The search looks among 13 films that contain indium for one with a surface energy of 0.777 J/m², to within 0.030 J/m². Candidates are calculated one after the other with MACE-MPA-0+D3(BJ) in MACE 0.3.16. The following values of mean nearest-neighbour distance come from earlier calculations on the candidates.

| candidate | crystal structure | film | mean nearest-neighbour distance (Å) |
|---|---|---|---|
| In2O3(0001) | R-3c | 7.4 Å | 2.09 |
| In2SbAs(11-20) | R3m | 4.5 Å | 2.67 |
| In2Ag3BiO6(010) | C2/m | 15.3 Å | 2.12 |
| In5SbAs2P2(100) | I-4m2 | 8.6 Å | 2.60 |
| In2AsP(11-20) | P3m1 | 4.3 Å | 2.53 |
| In3Ru(100) | P4_2/mnm | 17.5 Å | 2.67 |
| Y2Sc2InN5(110) | I4mm | 4.7 Å | 2.20 |
| AlInP2(11-20) | R3m | 6.0 Å | 2.38 |
| InS(001) | Pnnm | 7.9 Å | 2.56 |
| GaIn2P3(11-20) | P3m1 | 6.1 Å | 2.43 |
| Al2Ga2InSb5(11-20) | R3m | 6.7 Å | 2.65 |
| Ga4InP5(11-20) | R3m | 7.8 Å | 2.35 |
| InSb(110) | zinc blende | 9.1 Å | 2.82 |

The choice is guided by a trend seen in earlier results for films that contain indium: those with a larger mean nearest-neighbour distance mostly show a lower surface energy.

The search starts with In2AsP(11-20), whose surface energy comes out as 0.605 J/m². That is too low, so a crystal with a smaller mean nearest-neighbour distance comes next: GaIn2P3(11-20), whose mean nearest-neighbour distance is 2.43 Å. It gives 0.792 J/m². This crystal is the one that was looked for, so the search ends after two runs.